## A target transverse speed of sound among crystals that contain carbon

Calculations with MACE-MPA-0 in MACE are made one candidate at a time, to find which of 11 crystals that contain carbon has a transverse speed of sound of 3.714 km/s, within 0.080 km/s. The table below lists the volume per atom of each candidate, taken from earlier calculations.

<table>
<tr><th>candidate</th><th>structure</th><th>volume per atom (Å³)</th></tr>
<tr><td>Zr2Hf2CN3</td><td>P3m1</td><td>12.24</td></tr>
<tr><td>Nb4C3N</td><td>Fmm2</td><td>11.57</td></tr>
<tr><td>HfVCN</td><td>P4/mmm</td><td>10.77</td></tr>
<tr><td>Ta4Nb2C3</td><td>Cm</td><td>13.99</td></tr>
<tr><td>Ta2NbC3</td><td>Immm</td><td>11.28</td></tr>
<tr><td>Pd5PtC2</td><td>C2</td><td>13.62</td></tr>
<tr><td>HfTaSiC</td><td>P4/mmm</td><td>14.81</td></tr>
<tr><td>TaSnC2</td><td>P-4m2</td><td>15.65</td></tr>
<tr><td>TaWMo2C4</td><td>P3m1</td><td>10.60</td></tr>
<tr><td>AlFe6SnC2</td><td>Fm-3m</td><td>11.10</td></tr>
<tr><td>Ta6WC7</td><td>C2/m</td><td>11.08</td></tr>
</table>

Among crystals that contain carbon, a larger volume per atom has mostly gone together with a lower transverse speed of sound in earlier results, and that pattern guides the search.

Starting with TaSnC2, the calculation gives 2.034 km/s. Below the target, then. Next in line is Zr2Hf2CN3, chosen for its smaller volume per atom of 12.24 Å³, and it gives 3.746 km/s. This crystal fits, and the search ends here.